Maximum atomic spin moment of V2TeSe3 (single layer) as a function of biaxial strain in its plane

Target: a maximum atomic spin moment of 0.840 μB for V2TeSe3 (single layer), within 0.005 μB. Setting: biaxial strain in its plane. Method: PBEsol in GPAW. The available settings are limited to -2.4, -1.2, 0, +1.2 and +2.4 %.

Run one is at 0 % and comes out at 0.910 μB. The value is too high so far. One run is not enough to tell which direction helps, so we try -1.2 % next, which gives 0.890 μB.

Right direction, but still short of the target. The next run is further along, at -2.4 %, and gives 0.840 μB. That is within tolerance of the target, so the search stops here after three runs.